Finding the strain along [010] under uniaxial stress that gives TiGe2 (Fddd) the wanted transverse strain

The goal is a transverse strain of 0.23 % for TiGe2 (Fddd), within 0.02 %. We vary the strain along [010] under uniaxial stress and calculate each setting with PET-MAD-S 1.6 in UPET. The workflow accepts only -3, -1.5, +1.5 and +3 % as settings, so the answer has to come from this list.

We start at +1.5 % and get −0.10 %.

So far the result is too low. We know that a crystal that is stretched in one direction usually shrinks across it, so the next run uses −3 % and gives 0.23 %. With this result inside the tolerance, the search is complete.